## The longitudinal speed of sound of crystals that contain oxygen: a search for a target value

We search among 11 crystals that contain oxygen for one whose longitudinal speed of sound equals 5.2 km/s to within 0.1 km/s. Each candidate is calculated in turn, using MACE-MPA-0 in MACE.

Earlier calculations give the volume per atom of each candidate, and these values are listed in the table below.

| candidate | structure | volume per atom (Å³) |
|---|---|---|
| BaNaCePO6 | F-43m | 12.970 |
| CaRu2PbO6 | Imm2 | 12.345 |
| LuScAl2O6 | P-3m1 | 10.966 |
| Si2Bi2O7 | Fd-3m | 11.171 |
| PbGeO3 | R32 | 13.333 |
| Y3InO6 | R3 | 14.557 |
| CaCd3C4O12 | P-1 | 12.534 |
| CrFeO3 | R3c | 10.463 |
| Li4SnO4 | P-1 | 10.882 |
| SiCO4 | C222_1 | 10.624 |
| Zn4SiGeO8 | I-4 | 12.244 |

For crystals that contain oxygen, earlier results suggest that the volume per atom and the longitudinal speed of sound tend to move in opposite directions: a larger volume per atom mostly comes with a lower longitudinal speed of sound. This guides the choice of candidates. The first candidate is SiCO4, and its longitudinal speed of sound comes out as 7.1 km/s. Because the last value is too high, the next candidate should have a larger volume per atom. PbGeO3, at 13.333 Å³, is chosen and yields 4.6 km/s. The linear estimate based on the two most recent results is a volume per atom of about 12.683 Å³. CaCd3C4O12 comes closest among the remaining crystals, at 12.534 Å³, and gives 5.3 km/s. Because this result meets the target of 5.2 km/s within the tolerance, this crystal is the one the search was after.